For Si3Ge5 (P3m1), the share of Ge replaced by C is sought at which the lattice parameter c equals 10.0927 Å within 0.2000 Å. The search uses GFN1-xTB as implemented in tblite 0.8.0. Runs may be carried out at 0, 20, 80 and 100 %, and at no other settings.

Starting at 20 % yields 12.7282 Å.

That is too high, but which way to go is not yet known from one run. A trial at 100 % gives 10.0407 Å. The search therefore stops at 100 %, where the value of 10.0407 Å meets the target of 10.0927 Å. In all, two runs were needed.